Finding the strain along [001] under uniaxial stress at which CuSe (Cmcm) reaches a target volume per atom

Calculations with PBE in VASP 6.6.1 are used to determine the strain along [001] under uniaxial stress at which the volume per atom of CuSe (Cmcm) equals 20.50 Å³, within a tolerance of 0.02 Å³. Calculations can be carried out only at the following settings: 0, +0.75, +1.5 and +2.25 %.

The first run, at +0.75 %, gives 20.39 Å³.

Because the current value is too low and stretching a crystal usually gives it more volume, the setting is moved accordingly. The run at +2.25 % gives 20.62 Å³.

A linear estimate from the last two runs places the target near +1.47 %. We therefore run at +1.5 %, the closest setting available, and obtain 20.50 Å³.

With this value the target of 20.50 Å³ is met within the tolerance, and the search is finished.